Target: a Fermi velocity of 3.688 ×10⁵ m/s for CoPd (R-3m), to within 0.005 ×10⁵ m/s. Variable: pressure. Calculations: PBEsol, FLEUR MaX-R8.1. Calculations are available only at 0, 1.5, 3, 4.5 and 6 GPa.

Run 1: 0 GPa, result 3.582 ×10⁵ m/s. Run 1 was placed at a boundary setting and returned a value below the target. All remaining candidates lie on one side of it. The next run, at 3 GPa, returned 3.636 ×10⁵ m/s. The straight line through the previous two results meets the target at roughly 5.9 GPa, so the next run is at 6 GPa, the closest setting available. It gives 3.686 ×10⁵ m/s. This satisfies the tolerance for the target value 3.688 ×10⁵ m/s, and the search ends after three runs.